Among 10 crystals of three elements, the one with a formation energy of −2.51 eV/atom, within 0.10 eV/atom, is sought. Candidates are calculated one after another with PBE, using Quantum ESPRESSO 7.5. The candidates and their volumes per atom, taken from earlier calculations, are as follows.

| candidate | volume per atom (Å³) |
|---|---|
| ZrNiSi2 (P4/mmm) | 14.596 |
| LiTaO3 (C2/m) | 12.472 |
| TaWSi (Ima2) | 15.438 |
| TiSiO4 (I4_1md) | 9.349 |
| Ca2SnO4 (Pbam) | 13.433 |
| LiIn2Ge (F-43m) | 22.705 |
| TiFeSb4 (I422) | 21.165 |
| Ni2SiGe (P2_1/m) | 12.973 |
| MgSiO3 (R32) | 8.908 |
| NbV5Sn2 (P-4m2) | 15.906 |

The choice was guided by a trend found in earlier results for crystals of three elements: where the volume per atom is larger, the formation energy is mostly higher as well.

The first candidate is LiIn2Ge, with a calculated formation energy of −0.01 eV/atom. To lower the result, a candidate with a smaller volume per atom is selected: Ca2SnO4 (13.433 Å³), giving −2.48 eV/atom. Its value lies within the tolerance, and it is thus the crystal sought.